Sought is a crystal among 11 crystals that contain mercury whose band gap lies within 0.050 eV of 0.316 eV. Calculations use LDA in CP2K, one candidate after another. All structures come from an earlier relaxation with PBEsol, a different method. Known in advance is the mean atomic mass of every candidate:

```
candidate,mean atomic mass (u)
Zn4Cd2Hg2P4Br3Cl (Fmm2),80.4
Zn3CdHgSe5 (Imm2),90.4
Ti2HgSn (Pmmm),103.8
Mg2ZnHgS4 (Cm),55.4
ZnHg4Te4Se (R3m),145.7
Zn2HgO3 (R-3m),63.2
Hg2TeS (Ima2),140.2
Zn3CdHg2O6 (Cm),67.1
Cd2Hg6Te6SeS (R3m),144.1
Zn2CdHgP2Cl2 (Pmm2),72.1
Zn3HgTeS3 (Cm),77.6
```

Since earlier results for crystals that contain mercury mostly pair a higher mean atomic mass with a smaller band gap, this trend directs the search.

For Zn3CdHg2O6, the first candidate, the calculation gives 0.172 eV.

Below the target: a lower mean atomic mass is needed, and Mg2ZnHgS4, at 55.4 u, gives 1.147 eV.

Drawing a straight line through the last two results gives a mean atomic mass of about 65.4 u for the target. Next, then, is Zn2HgO3 (63.2 u), with 0.342 eV.

Match found. The search is complete after three runs.